## Matching a wanted mean nearest-neighbour distance within a set of crystals that contain chlorine

To find a crystal with a mean nearest-neighbour distance of 3.0537 Å, within 0.0400 Å, among 8 crystals that contain chlorine, we calculate the mean nearest-neighbour distance of the candidates one by one, with r2SCAN+rVV10 in VASP 6.6.1.

We already know the mean atomic mass of all candidates, as follows.

\begin{tabular}{lr}
\hline
candidate & mean atomic mass (u) \\
\hline
BeBrCl (Ima2) & 41.46 \\
BeCl2 (Ibam) & 26.64 \\
BiClO (P4/nmm) & 86.81 \\
WCl6 (Im-3m) & 56.65 \\
CsGeCl3 (R3m) & 62.38 \\
ScPbPCl2 (P-6m2) & 70.81 \\
CsPbCl3 (R3m) & 89.29 \\
BaPbAsCl (Pmm2) & 113.73 \\
\hline
\end{tabular}

Among crystals that contain chlorine, a higher mean atomic mass has mostly gone with a larger mean nearest-neighbour distance in earlier results. We use this to decide which candidate to try.

1. Our first choice is ScPbPCl2. The result is 2.7523 Å.
2. Since the value is too low, we pick a candidate with a higher mean atomic mass. That is CsPbCl3, at 89.29 u, which yields 3.0459 Å.

This crystal satisfies the requirement, and we can stop after two runs.